**Which of the crystals of space group I4_1/amd reaches the wanted formation energy**

The aim is to find, among 13 crystals of space group I4_1/amd, one with a formation energy of -0.6124 eV/atom, within 0.1000 eV/atom. Candidates are calculated one after another with MACE-MPA-0 in MACE 0.3.16. Earlier calculations give the mean nearest-neighbour distance for each candidate, as listed below.

```
candidate  mean nearest-neighbour distance (Å)
Al2CoRu                                   2.51
CuPt                                      2.67
NaLaO2                                    2.44
WB                                        2.11
WMoSi4                                    2.61
Al2Cu                                     2.60
NdAgO2                                    2.41
LiSbSe2                                   2.85
LuNbO4                                    1.93
YScN2                                     2.30
BaCu2O2                                   2.01
TaNbN2                                    2.19
TiV                                       2.69
```

The search relies on a trend seen in earlier results for crystals of space group I4_1/amd. Those with a larger mean nearest-neighbour distance mostly have a higher formation energy.

First comes TaNbN2, with a formation energy of -0.9224 eV/atom. That is too low, so the next candidate has a larger mean nearest-neighbour distance: YScN2, with 2.30 Å. It gives -1.7917 eV/atom. The rule of thumb fails for YScN2, whose result moved away from the target. The mean nearest-neighbour distance is only part of the picture. The search goes on. Since the value is too low, WMoSi4 is chosen next for its larger mean nearest-neighbour distance, 2.61 Å. It gives -0.4372 eV/atom. Joining the last two results by a straight line suggests a mean nearest-neighbour distance of about 2.57 Å. Al2Cu, at 2.60 Å, is the nearest remaining candidate and gives -0.1145 eV/atom. The result for Al2Cu moved away from the target, against the rule of thumb. So the mean nearest-neighbour distance is not all that counts. The search goes on. Since the value is too high, NaLaO2 is chosen next for its smaller mean nearest-neighbour distance, 2.44 Å. It gives -2.8319 eV/atom. By a linear estimate from the last two results, the target lies near a mean nearest-neighbour distance of 2.57 Å. The closest candidate left is Al2CoRu (2.51 Å). It gives -0.6349 eV/atom. With -0.6349 eV/atom, Al2CoRu meets the target. In total, six runs were made.